To find which of 11 crystals that contain carbon has a c-axis Drude plasma energy of 7.774 eV within 0.200 eV, I calculated the c-axis Drude plasma energy for one candidate at a time with r2SCAN in the unnamed code.

Here are the Fermi velocities of the candidates, taken from calculations done before:

```
candidate         mean Fermi velocity (×10⁵ m/s)
Hf2C (CdI2 type)                             3.6
TiNbC (P3m1)                                 2.7
TiTaC (R3m)                                  3.8
TiMoC (R3m)                                  2.6
NbC (NiAs type)                              4.5
Mo2SiC (P-6m2)                               4.5
VWMoC (P3m1)                                 2.7
TiVC2 (R-3m)                                 4.3
ZrNbC2 (P4/mmm)                              7.1
HfNbC (R3m)                                  4.1
ScC2 (P6/mmm)                                6.8
```

For crystals that contain carbon, previous results suggest that the Fermi velocity and the c-axis Drude plasma energy tend to rise together. So a candidate with a higher Fermi velocity is likely to have a higher c-axis Drude plasma energy as well.

1. First up is NbC, with a c-axis Drude plasma energy of 7.390 eV.
2. The result is below the target, so I moved to a crystal with a higher Fermi velocity, namely ScC2 (6.8 ×10⁵ m/s). That gives 7.895 eV.

The answer is ScC2, with 7.895 eV, found after two runs.